PBEsol calculations in VASP, one candidate at a time, are used to find which of 11 crystals of space group Cmmm reaches a mean nearest-neighbour distance of 2.41 Å within 0.02 Å.

Already known for all candidates is the mean atomic mass, shown below.

| candidate | mean atomic mass (u) |
|---|---|
| Zr2VW3 | 131 |
| Ti2SiO | 35 |
| LaGaInPd | 107 |
| MnFe7 | 56 |
| Sc3AlN4 | 27 |
| MnFe7Pt8 | 125 |
| YGa3Ni | 71 |
| Mg2AlTlBr8 | 77 |
| Ti3MoN4 | 37 |
| YAlIn2N4 | 50 |
| Hf4TiTaNb2Si8 | 85 |

For crystals of space group Cmmm, earlier results link a higher mean atomic mass mostly to a larger mean nearest-neighbour distance. This guides the selection.

We start with Zr2VW3, whose mean nearest-neighbour distance comes out as 2.68 Å. To lower the result, the next candidate has a lower mean atomic mass: Hf4TiTaNb2Si8 at 85 u, yielding 2.62 Å. Since the value lies above the target, we turn to MnFe7, whose mean atomic mass is lower at 56 u. It gives 2.41 Å. This is the crystal sought, found after three runs.